We search 11 crystals that contain niobium for one whose density of states near the Fermi level equals 1.40 states/eV per atom within 0.03 states/eV per atom. Each candidate requires a calculation with r2SCAN, carried out in GPAW. Earlier calculations give the volume per atom for each candidate, as shown below.

```
candidate	volume per atom (Å³)
TaNbN2 (Imm2)	10.805
BaSrNb2O6 (P4/mmm)	13.435
NbCu (R-3m)	15.235
NbWSiC (R3m)	13.617
HfNbRe2 (C2/m)	16.701
Nb2AlC (P6_3/mmc)	14.518
BaNbO3 (cubic perovskite)	13.779
NbCrC (P3m1)	11.903
TaNbN2 (Pmma)	10.610
TaNb (P4/nmm)	18.092
TiTaNbN3 (Imm2)	10.321
```

Among crystals that contain niobium, a larger volume per atom has mostly been found together with a higher density of states near the Fermi level in earlier results. The search makes use of this.

The first candidate is BaNbO3, and its density of states near the Fermi level comes out as 0.25 states/eV per atom.

The result falls short of the target. The next candidate therefore has a larger volume per atom: TaNb (18.092 Å³), which gives 1.40 states/eV per atom.

After two runs, TaNb is found to have 1.40 states/eV per atom, which meets the target of 1.40 states/eV per atom.